### Finding which of the crystals of space group Cmmm reach a wanted maximum zone-centre phonon frequency without LO shift

Among 11 crystals of space group Cmmm, a crystal with a maximum zone-centre phonon frequency without LO shift of 232.47 cm⁻¹ is sought, with a tolerance of 10.00 cm⁻¹. Each candidate is calculated in turn, using PET-OMat-S in UPET. The table below lists the mean nearest-neighbour distance for each candidate. The values come from earlier calculations.

| candidate | mean nearest-neighbour distance (Å) |
|---|---|
| Ni3PtSi8 | 2.366 |
| TiW2MoSi8 | 2.624 |
| NiPtRu2 | 2.643 |
| AlIn3Pt2 | 2.677 |
| CaCd2S3 | 2.613 |
| HfSiO4 | 1.861 |
| TiRuS4 | 2.358 |
| FeCoPt2 | 2.681 |
| PtRuS4 | 2.348 |
| SnTeO4 | 2.124 |
| Al6CoRh5 | 2.555 |

Earlier results for crystals of space group Cmmm point to a relation between mean nearest-neighbour distance and maximum zone-centre phonon frequency without LO shift. A larger mean nearest-neighbour distance mostly comes with a lower maximum zone-centre phonon frequency without LO shift. The search is guided by this relation.

1. The search starts with PtRuS4, which gives 414.84 cm⁻¹.
2. The result is above the target. The next candidate, CaCd2S3, has a larger mean nearest-neighbour distance of 2.613 Å and gives 310.87 cm⁻¹.
3. Since the result lies above the target, a crystal with a larger mean nearest-neighbour distance is taken next: FeCoPt2, at 2.681 Å, which gives 236.56 cm⁻¹.

With this result, the target of 232.47 cm⁻¹ is met within the tolerance. The crystal sought has thus been found.